Calculations with LDA in Quantum ESPRESSO 7.5 are used to determine the biaxial strain in the (001) plane at which the band gap of GeC (zinc blende) equals 1.06 eV, within 0.03 eV. Structural relaxation preceded these calculations and was carried out with PBEsol. Calculations are available only at the following settings: 0, +1, +2 and +3 %.

Run 1 is made at 0 % and gives 1.59 eV.

The first run used the extreme setting at one end of the available range, and its value was already too high. Only settings on one side of it could therefore bring the value down, and the next run used +2 %, which gave 1.23 eV.

From a straight line through the two latest runs, the target lies at about +2.9 %. The nearest setting available is +3 %. It gives 1.07 eV.

This is within the tolerance, and the search was stopped after three runs.

The runs described above are given in the table below in chronological order.

```
strain (%)  band gap (eV)
0                    1.59
2                    1.23
3                    1.07
```